Among 11 crystals that contain scandium, one with an effective hole mass of 1.352 mₑ is sought. The tolerance is 0.040 mₑ. Calculations use PBEsol in ABINIT and cover one candidate per run. The minimum direct gap of each candidate is known from earlier calculations. The values are listed below.

\begin{tabular}{lr}
\hline
candidate & minimum direct gap (eV) \\
\hline
ScGaB2N4 (P-42m) & 2.479 \\
ScAlGa2N4 (Pm) & 2.788 \\
Sc3AlIn2N6 (P3m1) & 1.178 \\
Sc3Al2GaN6 (Cm) & 2.629 \\
Sc2AlGaSe6 (R3) & 1.250 \\
ScAlN2 (P4/mmm) & 0.611 \\
YScGaN3 (Imm2) & 1.562 \\
ScAlIn2N4 (R-3m) & 1.773 \\
ScAlP2 (P3m1) & 1.735 \\
YScGaN3 (P3m1) & 1.727 \\
Sc2GaInO6 (P-3m1) & 2.180 \\
\hline
\end{tabular}

For crystals that contain scandium, earlier results link the minimum direct gap to the effective hole mass. A larger minimum direct gap mostly means a larger effective hole mass. Candidates are chosen accordingly.

The search starts with ScAlIn2N4. The calculated effective hole mass is 0.576 mₑ. The value lies below the target. So the next candidate should have a larger minimum direct gap. Sc3Al2GaN6 is chosen, at 2.629 eV. Its result is 0.572 mₑ. Sc3Al2GaN6 did not bring the result closer. The minimum direct gap is only a rough guide. Since the value is too low, ScAlGa2N4 follows. Its minimum direct gap of 2.788 eV is larger. The calculation gives 1.378 mₑ. Its value meets the target of 1.352 mₑ within the tolerance. The search stops with this crystal.